At which biaxial strain in the (0001) plane does Bi3Se4 (R-3m) attain a volume per atom of 29.07 Å³, within a tolerance of 0.02 Å³? Calculations with r2SCAN+D3(BJ) in VASP 6.6.1 are used to answer this. Calculations are available only at the following settings: -3, -2, -1 and 0 %.

Starting at −3 %, the value obtained is 28.65 Å³. The present value is too low. As stretching a crystal usually gives it more volume, the appropriate next setting is −2 %. The calculation at this setting gives 28.79 Å³.

On a linear estimate from the last two runs, the target lies near 0.0 %. The closest setting available is 0 %, and the result there is 29.08 Å³. This is sufficiently close to 29.07 Å³, and the search concludes at this point.